This section determines the biaxial strain in the (001) plane at which the volume per atom of Sr2ZrO4 (I4/mmm) reaches 15.35 Å³, within 0.07 Å³. The question is answered by calculations with rigid-ion Morse in LAMMPS. Calculations can be performed only at the following settings: -4.5, -3, -1.5 and 0 %.

The first run, at 0 %, gives 15.84 Å³. The result so far is too high. The relation that stretching a crystal usually gives it more volume determines the side on which the search continues, and the calculation at -3 % yields 15.13 Å³. A straight line through the last two runs reaches the target at about -2.1 %. The nearest available setting is -1.5 %, which gives 15.48 Å³. The search ends without a setting that meets the tolerance. The target of 15.35 Å³ falls between the values obtained for -3 % and -1.5 %, two neighbouring settings, and the nearer result is that of -1.5 %, namely 15.48 Å³. Interpolating linearly between them gives an estimate of about -2.1 %.